Finding the biaxial strain in the (0001) plane that gives Pb6As3P (R-3m) a chosen density

We want the biaxial strain in the (0001) plane at which Pb6As3P (R-3m) has a density of 7.30 g/cm³, give or take 0.01 g/cm³, and find it with PBE in VASP 6.6.1. The runs are restricted to 0, +0.5, +1 and +1.5 %. No other settings can be used.

We start at +1 %, which gives 7.28 g/cm³.

As stretching a crystal usually lowers its density, and the result so far is too low, +0.5 % is tried next. It yields 7.31 g/cm³.

That is within the tolerance, and the search is complete.

An interpolation between the runs puts exactly 7.30 g/cm³ at roughly +0.667 %.